For GaAlN2 (P3m1), the task is to find the strain along [0001] under uniaxial stress at which the mean nearest-neighbour distance comes to 1.9206 Å, give or take 0.0007 Å. The runs were done with r2SCAN in VASP. Keep in mind that we can only run the calculations at 0, +1, +2 and +3 %, so the answer has to be one of those settings.

A first run at 0 % gives 1.9058 Å. The current result is too low, and stretching a crystal usually moves its atoms apart. Putting those two together, the next setting to try was +2 %. It gave 1.9160 Å.

If the value changed linearly, the target would be reached near +2.9 %. So the next run is at +3 %, the nearest setting available, giving 1.9203 Å. That is close enough to 1.9206 Å, so no further runs were needed.